This search looked for a crystal among 9 crystals that contain oxygen with a minimum direct gap of 4.84 eV, within 0.10 eV. The minimum direct gap was computed one candidate at a time, with BLYP in Quantum ESPRESSO 7.5. Before these calculations, all structures had been relaxed with PBE.

The known mean atomic mass of the candidates is listed in the next table.

```
candidate  structure  mean atomic mass (u)
LaYO3           P3m1                    55
Sc2AlBiO6         R3                    42
WSi2PbO8          Pm                    48
ScGa2InO6         R3                    40
La2AlGaO6        R-3                    47
MgGeO3           R32                    29
ScAlO3           R3c                    24
Ta3SbO10          Pm                    59
YAlO3           R-3c                    33
```

Earlier results showed a trend for crystals that contain oxygen: those with a higher mean atomic mass mostly had a smaller minimum direct gap. This guided which candidate was tried. I started with Ta3SbO10, which gave 1.64 eV. Since the result was below the target, I moved to a lower mean atomic mass and took ScGa2InO6 (40 u). This gave 2.79 eV. Because the result was too low, the search turned to a lower mean atomic mass. ScAlO3, with a mean atomic mass of 24 u, gave 4.80 eV. The result was within the tolerance, so this crystal was the one looked for.